# Finding a suitable work function among films that contain aluminium

We ask which of 13 films that contain aluminium has a work function of 3.724 eV, within 0.030 eV. The work function is calculated with PBEsol in GPAW 26.7.0, one candidate at a time.

For each candidate, the table below lists the mean nearest-neighbour distance obtained in earlier calculations.

```
candidate        crystal structure                     film  mean nearest-neighbour distance (Å)
Al5Cu3Ir(010)                 Imm2                   13.0 Å                                2.492
AlBP2(100)                    C2/m                    5.9 Å                                2.000
Al2CuRu(110)                  Cmme                    4.3 Å                                2.480
Al2CuPt(100)                  P2_1                   14.2 Å                                2.490
LiAl(110)                    Fd-3m                    6.7 Å                                2.708
Al5Ga(100)                    C2/m                   12.0 Å                                2.796
Al3Cu4(100)                   C2/m                    4.2 Å                                2.459
ZnAl2GaPd2(110)                  –   8 Å, Ga at the surface                                2.489
Ti5Al3Rh2(110)                   –  10 Å, Rh at the surface                                2.670
ScAl(110)                CsCl type                   21.3 Å                                2.889
Al3NiPt(11-20)                P3m1                    4.1 Å                                2.472
ZnAl2Ga2Pt(010)                R3m                    6.3 Å                                2.534
VAl(11-20)                 WC type                    4.1 Å                                2.484
```

The choice of candidates is guided by earlier results for films that contain aluminium, in which a larger mean nearest-neighbour distance usually came with a smaller work function.

We begin with ZnAl2Ga2Pt(010), for which the calculation gives 4.521 eV.

Since the value is too high, we move to a crystal with a larger mean nearest-neighbour distance, namely ScAl(110) at 2.889 Å. Its result is 3.736 eV.

Since this result falls within the tolerance, this is the crystal that was sought, found after two runs.